For CaO (rock salt), the biaxial strain in the (110) plane is varied until the density comes within 0.01 g/cm³ of 3.55 g/cm³, with each setting calculated in the unnamed plane-wave code at the HSE06 level. No setting other than -3.6, -2.4, -1.2 and 0 % can be used in a run.

Starting at -2.4 %, the first result is 3.49 g/cm³.

Because stretching a crystal usually lowers its density and the current value is too low, -3.6 % is chosen for the next run. It yields 3.55 g/cm³. The target is thereby met within the tolerance, so no further runs are made.